At what strain along [100] under uniaxial stress does the volume per atom of CoAuGe2 (Pmn2_1) reach 15.953 Å³, within 0.004 Å³? Calculations with PBE in VASP 6.6.1 are used to answer this. Calculations are available only at -4.5, -3, -1.5 and 0 %.

A first calculation at 0 % gives 15.999 Å³. So far the value is too high. The next setting, -3 %, is chosen on the side indicated by the fact that stretching a crystal usually gives it more volume, and it gives 15.927 Å³. Drawing a straight line through the last two results gives about -1.9 % for the target. We use -1.5 %, the nearest available setting, and obtain 15.950 Å³. This run is within the tolerance, and the search concludes after three runs.